Among 15 crystals that contain oxygen, a crystal with a transverse speed of sound of 2.112 km/s ± 0.080 km/s is sought. Candidates are calculated one by one with PBE in the unnamed code.

Values of the volume per atom from earlier calculations are given for each candidate in the table below.

| candidate | volume per atom (Å³) |
|---|---|
| SnSiO4 (I-4) | 18.486 |
| MgHfAl2O6 (P4/mmm) | 9.724 |
| Sr3LiNbO6 (R-3c) | 14.393 |
| TaAlPb2O6 (Amm2) | 12.573 |
| VWO4 (Cmmm) | 10.807 |
| CaAl2Ga2O7 (P-1) | 13.388 |
| InAsO4 (Cmmm) | 11.504 |
| YTiAl2O6 (Imm2) | 10.015 |
| La2Al3BiO9 (P-3m1) | 11.031 |
| Mg4Zn3O7 (C2/m) | 9.853 |
| ScAl2InO6 (R3) | 10.295 |
| La4ZrHf3O14 (R-3m) | 14.467 |
| ZrHfSiGeO8 (I-4) | 10.365 |
| AlGaO3 (cubic perovskite) | 9.937 |
| Ba2SrZr2SnO9 (Cmmm) | 14.698 |

For crystals that contain oxygen, earlier results indicate that the transverse speed of sound is mostly lower when the volume per atom is larger. This is used to select candidates.

Run 1: Mg4Zn3O7, transverse speed of sound 4.261 km/s. Since the result exceeds the target, the search turns to SnSiO4, whose volume per atom is larger, at 18.486 Å³. Its result is 2.112 km/s. With a deviation from 2.112 km/s inside the tolerance, this crystal is the one sought.